### The strain along [0001] under uniaxial stress at which AlB5N6 (R3) reaches a chosen minimum direct gap

The task is to find the strain along [0001] under uniaxial stress at which AlB5N6 (R3) has a minimum direct gap of 7.044 eV, to within 0.009 eV. The minimum direct gap is calculated with HSE06@PBE in GPAW 26.7.0. All crystal structures had first been relaxed with PBE, and the calculations start from these. Runs are possible at -1, 0, +1 and +2 % and at no other setting.

The search begins with a run at 0 %, which gives 7.063 eV. The value lies above the target, but from one run we cannot tell which way to move. A run at -1 % gives 7.120 eV. Since the result moved away from the target, the next setting is +1 %, in the opposite direction. It gives 7.020 eV. No setting meets the target. The target of 7.044 eV falls between the results for 0 % and +1 %, two neighbouring settings, yet both miss it by more than the tolerance. The nearest result comes from 0 %, at 7.063 eV, and a straight line between the two gives roughly +0.4 %.